Finding a target minimum direct gap among crystals of space group Cm

Which of 10 crystals of space group Cm has a minimum direct gap of 1.70 eV, within 0.10 eV? The minimum direct gap is calculated with PBE in CP2K, one candidate at a time. The mean nearest-neighbour distance of each candidate is known from earlier calculations. The values are listed below.

| candidate | mean nearest-neighbour distance (Å) |
|---|---|
| Si9Ge | 2.370 |
| CaMg2CdS4 | 2.528 |
| InGe2SbTe5 | 2.825 |
| Sc3AlB2N6 | 1.717 |
| ScAl2N3 | 1.929 |
| MgSn5O6 | 2.165 |
| La2TaAsO8 | 1.989 |
| AlIn2As2P | 2.491 |
| AlGaIn2P4 | 2.437 |
| Al2SiGeO7 | 1.717 |

For crystals of space group Cm, a larger mean nearest-neighbour distance mostly goes with a smaller minimum direct gap. The search uses this trend to pick candidates.

1. For AlGaIn2P4, the first candidate, the minimum direct gap is 1.05 eV.
2. The value falls short of the target. A smaller mean nearest-neighbour distance is called for. MgSn5O6 has 2.165 Å and gives 1.75 eV.

This is the crystal that was looked for. The search took two runs.